Which of 11 crystals of space group Cm had a formation energy of -0.710 eV/atom, within 0.040 eV/atom? To find out, we calculated the formation energy of one candidate at a time, using r2SCAN in VASP 6.6.1. Earlier calculations had given us the mean nearest-neighbour distance for each candidate. The table below lists them.

```
candidate       mean nearest-neighbour distance (Å)
Ti2TaCo3                                      2.456
Al3SbAs2                                      2.493
HfCu2HgSeS3                                   2.370
Ta2Nb2CN3                                     2.160
Mg2ZnCdTe4                                    2.731
MgSnS3                                        2.496
NbVO5                                         1.767
CdHg3Pb2Te4Se2                                2.779
Ta2W2Mo                                       2.755
Ga5In2As7                                     2.476
LaAl2GaSb4                                    2.715
```

From earlier results we knew that, for crystals of space group Cm, the formation energy mostly rose with the mean nearest-neighbour distance. So when we needed a higher formation energy, we looked at candidates with a larger mean nearest-neighbour distance.

We started with Ti2TaCo3. Its formation energy was -0.051 eV/atom. We were above the target. Following the rule of thumb, we tried Ta2Nb2CN3, whose mean nearest-neighbour distance of 2.160 Å is smaller. The result was -1.037 eV/atom. A straight line through the last two results put the target at a mean nearest-neighbour distance of about 2.258 Å. Of the candidates left, HfCu2HgSeS3 came nearest (2.370 Å), and it gave -0.727 eV/atom. This was the crystal we had been looking for, so the search stopped here.